Which of 11 crystals that contain calcium has a bulk modulus of 51.9 GPa, within 3.0 GPa? To find out, the bulk modulus is calculated with PBEsol in the unnamed plane-wave code, one candidate at a time.

From earlier calculations, the formation energy of each candidate is already known:

| candidate | structure | formation energy (eV/atom) |
|---|---|---|
| Ca3Ag3SbP2 | P-62m | -0.7605 |
| CaPb3Se2S2 | P4/mmm | -0.9270 |
| SrCa2Ga3Ge3H3 | R3 | -0.5023 |
| Ca6SiGeO2 | P4/mmm | -1.5868 |
| SrCa2F6 | P-3m1 | -3.9451 |
| Sr4CaO5 | I4/m | -2.8392 |
| CaSO4 | Pmn2_1 | -2.2800 |
| Cs4Ca4SbAs2P | I4mm | -0.8547 |
| CaCdSi2O6 | C2/c | -2.6150 |
| CaLa2SiO6 | R-3 | -3.2365 |
| CaMg2 | P6_3/mmc | -0.1203 |

The search is guided by earlier results for crystals that contain calcium, in which a higher formation energy usually came with a lower bulk modulus. The search starts with Ca6SiGeO2, whose bulk modulus turns out to be 64.3 GPa. Since the result is too high, the search turns to CaPb3Se2S2, whose formation energy is higher at -0.9270 eV/atom. Its result is 56.7 GPa. If the last two results are joined by a straight line, the target falls at a formation energy of roughly -0.5103 eV/atom. Of the remaining crystals, SrCa2Ga3Ge3H3 (-0.5023 eV/atom) is nearest, and it yields 54.8 GPa. That matches the target of 51.9 GPa within the tolerance, so the search ends with this crystal.